The goal is the pressure at which Cs2CuSbF6 (P4/mmm) has a volume per atom of 16.672 Å³, to within 0.200 Å³. Each run uses PBEsol in VASP 6.6.1. The available settings are 0, 2.5, 5 and 10 GPa. No others can be computed.

Start at 2.5 GPa. This gives 17.383 Å³. Current value: too high. Because pressure lowers the volume per atom, we move to 10 GPa. Result: 15.611 Å³.

By a linear estimate, the target lies at about 5.5 GPa. The closest available setting is 5 GPa, and it gives 16.580 Å³. The target is 16.672 Å³, and this result lies within the tolerance. We stop here.